# Setting biaxial strain in the (100) plane so that Na6IBrO2 (P4/mmm) has the wanted volume per atom

MACE-MPA-0 calculations in MACE are used to find the biaxial strain in the (100) plane at which Na6IBrO2 (P4/mmm) has a volume per atom of 21.349 Å³, to within 0.020 Å³. The available settings are -0.5, 0, +0.5 and +1 %, and no runs can be made at other values.

First run at 0 %: 21.073 Å³. The value so far is too low. Since stretching a crystal usually gives it more volume, the next setting is +1 %, which gives 21.360 Å³. This is within the tolerance, so the search ends.